# Searching among crystals that contain palladium for a set value of formation energy

The goal is to find, among 8 crystals that contain palladium, a crystal with a formation energy of -0.926 eV/atom. A deviation of 0.040 eV/atom is accepted. The formation energy of each candidate is computed separately with PBEsol in Quantum ESPRESSO.

The volume per atom of each candidate is known from earlier calculations. The values are listed below.

\begin{tabular}{lr}
\hline
candidate & volume per atom (Å³) \\
\hline
TiAl2Pd3 (P-3m1) & 14.52 \\
Cu2PdSn (Heusler) & 14.48 \\
MnCoNi3Pd3 (P-4m2) & 12.42 \\
LaPd2Sb2 (P4/nmm) & 22.36 \\
CoNi2Pd2 (I4mm) & 12.21 \\
Au3Pd (Pmm2) & 16.36 \\
CoPd (CsCl type) & 12.92 \\
K2PdF6 (Fm-3m) & 15.56 \\
\hline
\end{tabular}

The choice of candidates follows a trend seen in earlier results for crystals that contain palladium. In these, a larger volume per atom usually comes with a lower formation energy.

Candidate one is CoNi2Pd2. Its calculated formation energy is 0.040 eV/atom.

The result exceeds the target. So we choose Au3Pd, whose volume per atom is larger at 16.36 Å³. Its result is -0.047 eV/atom.

This is too high. A crystal with a larger volume per atom is next: LaPd2Sb2, with 22.36 Å³. It gives -0.900 eV/atom.

This crystal fulfils the target of -0.926 eV/atom. The search is complete.